**Picking one of the gallium vacancies by its defect formation energy**

This search covers 8 gallium vacancies. The aim is a defect formation energy of 10.14 eV, within 0.20 eV, calculated with r2SCAN+rVV10 in the unnamed plane-wave code, one crystal after another. Earlier calculations give the maximum shift of a host atom for each candidate, listed in the table below.

| candidate | crystal structure | defect | max. shift of a host atom (Å) |
|---|---|---|---|
| GaInS3 | R3c | Ga vacancy, cell of 39 atoms | 0.237 |
| GaIn3Se4 | P3m1 | Ga vacancy, cell of 31 atoms | 1.146 |
| Al4Ga4Sb5As3 | Cm | Ga vacancy (site 2 of 4), cell of 31 atoms | 0.573 |
| Lu3GaO6 | R-3 | Ga vacancy (site 2 of 2), cell of 39 atoms | 0.169 |
| Mn2Ga2S5 | P-3m1 | Ga vacancy, cell of 35 atoms | 0.239 |
| Al3Ga5N8 | P3m1 | Ga vacancy (site 5 of 5), cell of 47 atoms | 0.182 |
| Ga8Se5S3 | P3m1 | Ga vacancy (site 1 of 8), cell of 47 atoms | 0.536 |
| Sc3Ga2InN6 | Cm | Ga vacancy (site 2 of 2), cell of 23 atoms | 0.187 |

The choice follows a trend from earlier results: in gallium vacancies, the maximum shift of a host atom and defect formation energy mostly move in opposite directions, so a larger maximum shift of a host atom points to a lower defect formation energy.

1. First candidate: the Ga vacancy in GaIn3Se4. Its defect formation energy comes out at 2.39 eV.
2. That is too low, so we move to a crystal with a smaller maximum shift of a host atom: the Ga vacancy in Sc3Ga2InN6, at 0.187 Å. It gives 6.55 eV.
3. We need a higher value and turn to the Ga vacancy in Lu3GaO6, with a smaller maximum shift of a host atom of 0.169 Å. It returns 10.03 eV.

This crystal fits 10.14 eV, so the search closes after three runs.